### Screening crystals of space group R3m that contain nitrogen by Fermi velocity

The task is to find which of 11 crystals of space group R3m that contain nitrogen comes to a Fermi velocity of 4.160 ×10⁵ m/s, allowing 0.200 ×10⁵ m/s. The candidates are calculated with LDA in FLEUR, one at a time. The crystal structures used here had been relaxed beforehand with a different method, PBEsol. For every candidate, the mean atomic mass is already available, as shown below.

| candidate | mean atomic mass (u) |
|---|---|
| HfTiCN | 63.1 |
| TiCrCN | 31.5 |
| TiVCN | 31.2 |
| TaVCN | 64.5 |
| TaWCN | 97.7 |
| TaMoCN | 75.7 |
| ZrHfCN | 73.9 |
| HfCrCN | 64.1 |
| HfVCN | 63.9 |
| TiNbCN | 41.7 |
| HfTaCN | 96.4 |

For crystals of space group R3m that contain nitrogen, previous calculations suggest that a higher mean atomic mass usually goes together with a higher Fermi velocity. The search made use of this trend.

The first calculation is for TiNbCN and gives 6.382 ×10⁵ m/s. Since the result is above the target, a crystal with a lower mean atomic mass is chosen next. This is TiVCN, whose mean atomic mass is 31.2 u, and it gives 4.351 ×10⁵ m/s. This result is close enough to the target of 4.160 ×10⁵ m/s, so the search ends with this crystal after two runs.